**How the shear strain between [11-20] and [1-100] controls the mean nearest-neighbour distance of Zn2PBr (R3m)**

The task is to find the shear strain between [11-20] and [1-100] at which Zn2PBr (R3m) has a mean nearest-neighbour distance of 2.358 Å, to within 0.001 Å, using calculations with PBE+D3(BJ) in VASP 6.6.1. You are limited to the settings 0, +1.12, +2.25 and +3.38 %, and no runs can be made at values in between.

A first run at 0 % gives a value of 2.361 Å.

Since the first run already sat at an end of the range and came out too high, the search can only move the other way. +1.12 % gives 2.358 Å. That is close enough to the target of 2.358 Å, and the search stops after two runs.